Using PBEsol in VASP 6.6.1, the effective hole mass is calculated for one candidate after another, in order to find which of 11 crystals of four elements reaches 0.33 mₑ within 0.04 mₑ.

The values of minimum direct gap from earlier calculations are collected in the following table.

\begin{tabular}{lrr}
\hline
candidate & structure & minimum direct gap (eV) \\
\hline
LiV2BiO7 & C2 & 2.4 \\
ZnCd2WN4 & Pc & 1.6 \\
Li2Ga2TeS3 & C2 & 2.5 \\
SrCdSbF & P4/nmm & 0.7 \\
Li2YBiS4 & C2/m & 2.4 \\
KScTi2O6 & Amm2 & 3.0 \\
YSc2Ga2N5 & Immm & 0.9 \\
MgCd3Se3S & R3m & 0.8 \\
InTlTeSe & Ima2 & 0.3 \\
MgAg2SiS4 & I-4 & 1.9 \\
AlGaIn2N4 & I-4 & 1.0 \\
\hline
\end{tabular}

The choice is guided by earlier results for crystals of four elements: where the minimum direct gap is larger, the effective hole mass is mostly larger as well. Starting with Li2YBiS4, the calculated effective hole mass is 0.91 mₑ. Since the value is too high, a candidate with a smaller minimum direct gap is chosen, namely ZnCd2WN4 (1.6 eV). The calculation gives 1.26 mₑ. The rule of thumb fails for ZnCd2WN4, whose result moved away from the target. The minimum direct gap is thus not decisive on its own, and further candidates are calculated. Since the value is too high, a candidate with a smaller minimum direct gap is chosen, namely InTlTeSe (0.3 eV). The calculation gives 0.32 mₑ. This lies within the tolerance, and the crystal is accordingly the one sought.